Calculations with r2SCAN in GPAW were used to determine the strain along [100] under uniaxial stress at which TaCoIrRu (Pmmm) attains a mean nearest-neighbour distance of 2.680 Å, within 0.001 Å. Within this study, runs can be made at -1.6, -0.8, 0, +0.8 and +1.6 % and at no other setting.

We started at +0.8 %, which gives 2.684 Å. At this stage the result was too high. It is known that stretching a crystal usually moves its atoms apart, so 0 % was chosen next, giving 2.678 Å. No setting reached the target of 2.680 Å. The neighbouring settings 0 % and +0.8 % bracket it, but neither result lies within the tolerance. The closest is 0 %, with 2.678 Å, and linear interpolation between the two results places the target at about +0.27 %.